The question was which of 10 crystals of two elements has a maximum zone-centre phonon frequency without LO shift of 347.57 cm⁻¹, within 20.00 cm⁻¹. The maximum zone-centre phonon frequency without LO shift had to be calculated with vdW-DF-cx in SIESTA for one candidate at a time. For each candidate, the bulk modulus has been calculated previously and is given in the following table.

| candidate | structure | bulk modulus (GPa) |
|---|---|---|
| SiC | zinc blende | 216.95 |
| ZrO2 | fluorite | 255.92 |
| PtTe2 | CdI2 type | 65.92 |
| HfTe2 | CdI2 type | 36.47 |
| WS2 | R3m | 62.48 |
| InP | wurtzite | 62.60 |
| ZrN | rock salt | 271.55 |
| SrLi2 | cubic Laves | 13.48 |
| CoSi2 | fluorite | 187.54 |
| ScN | rock salt | 205.92 |

Earlier results for crystals of two elements show that those with a higher bulk modulus mostly have a higher maximum zone-centre phonon frequency without LO shift. I used this to guide the choice of candidates.

Starting with ZrO2, I obtained a maximum zone-centre phonon frequency without LO shift of 567.96 cm⁻¹. Since this exceeds the target, I turned to a crystal with a lower bulk modulus, namely CoSi2 (187.54 GPa), and obtained 352.11 cm⁻¹. This is the crystal sought. The search took two runs in total.